Calculations with LDA in SIESTA were run to find the biaxial strain in the (0001) plane that brought the density of TaN (P-62m) to 14.89 g/cm³ within 0.03 g/cm³. Runs were possible only at -3, -2, -1 and 0 %.

Run one was done at 0 % and gave 14.69 g/cm³.

It was known that stretching a crystal usually lowers its density. As the current value was too low, the search moved to -2 %, which gave 15.13 g/cm³.

By linear estimate from the two latest runs, the target lay near -0.9 %. The next run used -1 % and gave 14.91 g/cm³.

This satisfied the target value, 14.89 g/cm³, within the tolerance. The search was stopped after three runs.